The aim is to find the strain along [0001] under uniaxial stress at which Ta4Fe2IrOs (R-3m) has a density of 16.35 g/cm³, to within 0.01 g/cm³. Calculations were carried out with PET-OMat-S in UPET. Calculations are available only at -3.6, -2.4, -1.2 and 0 %.

The first run, at 0 %, gives 16.19 g/cm³.

The result up to this point is too low. Given that stretching a crystal usually lowers its density, the setting -2.4 % is taken next, and it gives 16.31 g/cm³.

Fitting a straight line to the two most recent points suggests about -3.2 %. The closest setting that can be used is -3.6 %, where the result is 16.38 g/cm³.

Between the adjacent settings -3.6 % and -2.4 %, the results bracket the target of 16.35 g/cm³, yet both lie outside the tolerance. The best available choice is therefore -3.6 %, which gives 16.38 g/cm³. By linear interpolation, the target corresponds to about -3.1 %.